Calculations with GFN1-xTB in tblite determine at which biaxial strain in the (001) plane the volume per atom of IrRu3O8 (C2/m) reaches 10.820 Å³ within 0.010 Å³. The accessible settings are limited to -1.5, -0.75, 0, +0.75 and +1.5 %.

The first run, at +1.5 %, gives 10.911 Å³. The result is too high. It is known that stretching a crystal usually gives it more volume, which points to 0 %. The run at 0 % gives 10.787 Å³.

From a straight line through the last two results, the target lies at about +0.40 %. We run at +0.75 %, the nearest setting available, and obtain 10.848 Å³. The search ends without a match: 0 % and +0.75 % are adjacent settings whose results bracket 10.820 Å³, but both lie outside the tolerance. +0.75 % comes closest, at 10.848 Å³, and a straight line between the two results meets the target near +0.41 %.